### The volume per atom of Ge2SiN4 (Cc) as a function of biaxial strain in the (010) plane

At which biaxial strain in the (010) plane does the volume per atom of Ge2SiN4 (Cc) reach 10.261 Å³, within 0.030 Å³? We answered this with calculations using SevenNet-0 in SevenNet. Calculations are available only at -4.5, -3, -1.5 and 0 %, so the answer is limited to these settings.

We started at 0 %, which gives 10.925 Å³.

It is known that stretching a crystal usually gives it more volume. As the value so far is too high, the search turned to −3 %, where the result was 10.481 Å³.

By a linear estimate from the last two results the target lies near −4.5 %, so the next run was at −4.5 %, the closest available, giving 10.254 Å³.

The result falls within the tolerance, so no further runs are needed. In total the search took three runs.